The aim here is to find which of 11 crystals of space group Pm has a net spin moment per atom of 0.536 μB within 0.030 μB, calculating the net spin moment per atom with PBEsol in VASP 6.6.1 for one candidate at a time.

Known from earlier work, the density of states near the Fermi level of each candidate appears in the table below.

```
candidate     DOS within 0.2 eV of the Fermi level (states/eV per atom)
MnCo2NiB4                                                          0.43
CoPtRu2Si4                                                         0.30
VMnP2Br2                                                           0.74
VNi2PtSi4                                                          0.55
Fe3Pd5                                                             0.83
Ni5Pd3                                                             1.98
Mn3CoB4                                                            0.56
VNi2Pd3SiGe2                                                       0.67
MnFe2PtB4                                                          0.57
Al5CoCuIrRu2                                                       0.32
V3CoNi3Si                                                          1.09
```

Earlier results for crystals of space group Pm show that those with a higher density of states near the Fermi level mostly have a larger net spin moment per atom, and this guided the choice of candidates.

The first calculation, for VNi2Pd3SiGe2, gives a net spin moment per atom of 0.150 μB. The value is too low, which points to a crystal with a higher density of states near the Fermi level, and V3CoNi3Si, whose density of states near the Fermi level is 1.09 states/eV per atom, yields 0.173 μB. To raise the value, the search moves to a higher density of states near the Fermi level and takes Ni5Pd3 (1.98 states/eV per atom), which gives 0.538 μB. This is the crystal the search was looking for, so no further candidates were examined.